### Finding the strain along [100] under uniaxial stress at which ZrH2 (I4/mmm) reaches a target Fermi velocity

Task: find the strain along [100] under uniaxial stress that gave ZrH2 (I4/mmm) a Fermi velocity of 4.57 ×10⁵ m/s, to within 0.04 ×10⁵ m/s. The calculations were done with r2SCAN in the unnamed plane-wave code. Only -3.6, -2.4, -1.2 and 0 % were open to calculation, so the answer had to be chosen from among these values.

A first run was made at −3.6 %. It gave 3.73 ×10⁵ m/s. With the first run at the end of the available range and its result too low, every remaining candidate lay on one side. We took −1.2 % next and obtained 4.31 ×10⁵ m/s. Treating the last two results as lying on a straight line gave an estimate of about −0.1 %, so the next run was made at 0 %, yielding 4.56 ×10⁵ m/s. With the result inside the tolerance around the target of 4.57 ×10⁵ m/s, the search finished after three runs.